### Choice of biaxial strain in the (0001) plane for a required volume per atom in NiCu (R-3m)

For NiCu (R-3m), which biaxial strain in the (0001) plane gives a volume per atom of 10.59 Å³ within 0.03 Å³? Calculations with PBEsol in CP2K 2026.2 answer this. Results can be obtained only for -3.6, -2.4, -1.2 and 0 %.

Run 1 at 0 % gives 10.93 Å³.

The value so far is too high. Since stretching a crystal usually gives it more volume, the next setting is −2.4 %. It gives 10.57 Å³. The result is close enough to 10.59 Å³. The search ends here, after two runs.